## Search over biaxial strain in the (010) plane for a chosen density of MgCd3Se2S2 (Amm2)

Calculations with SevenNet-0 in SevenNet are used to find the biaxial strain in the (010) plane at which MgCd3Se2S2 (Amm2) has a density of 4.40 g/cm³, within 0.01 g/cm³. Runs are available only at the following settings: -2.4, -1.2, 0, +1.2 and +2.4 %.

The initial run is made at 0 % and gives 4.44 g/cm³. +1.2 % is chosen next because the value is too high and stretching a crystal usually lowers its density. The calculation returns 4.39 g/cm³. This value is close enough to the target, and the search stops here. By interpolation, the setting for exactly 4.40 g/cm³ is about +0.96 %.